# Crystals that contain arsenic screened for a prescribed minimum direct gap

This section describes a search among 10 crystals that contain arsenic for a minimum direct gap of 2.451 eV, with a tolerance of 0.080 eV. Calculations are performed with evGW0@PBEsol in VASP 6.6.1, one candidate at a time. The crystal structures used here had been relaxed beforehand with r2SCAN.

The candidates are listed below together with their mean atomic mass, which is known beforehand.

| candidate | structure | mean atomic mass (u) |
|---|---|---|
| B3AsP2 | P3m1 | 28.22 |
| AlGa2As2P | Imm2 | 57.87 |
| B5As4P | R3m | 38.47 |
| B5SbAs4 | R3m | 47.55 |
| B3Sb2As | P3m1 | 58.48 |
| Ga7As3P4 | R3m | 59.77 |
| AlGa3As3P | Pmm2 | 61.49 |
| Ga2InAs2P | Imm2 | 72.51 |
| GaAl3As4 | P-43m | 56.29 |
| Ga2BAs2P | Imm2 | 55.18 |

In earlier results for crystals that contain arsenic, the minimum direct gap is mostly smaller when the mean atomic mass is higher. The selection of candidates is based on this.

1. As the first candidate, AlGa3As3P is calculated, and its minimum direct gap comes out as 1.919 eV.
2. The last result falls short of the target. A candidate with a lower mean atomic mass is therefore calculated: Ga2BAs2P (55.18 u), which yields 1.326 eV.
3. The result for Ga2BAs2P moved away from the target, contrary to the rule of thumb, which shows that the mean atomic mass is not the only factor. The search is continued. A lower mean atomic mass is sought in the next candidate because the last result lies below the target. This leads to B5As4P, with 38.47 u, which gives 3.341 eV.
4. From the last two results, a linear estimate points to a mean atomic mass of roughly 45.85 u. Among those left, B5SbAs4 is closest with 47.55 u. It returns 2.501 eV.

This is within the tolerance around the target of 2.451 eV, so this crystal is the one sought. The search is ended after four runs.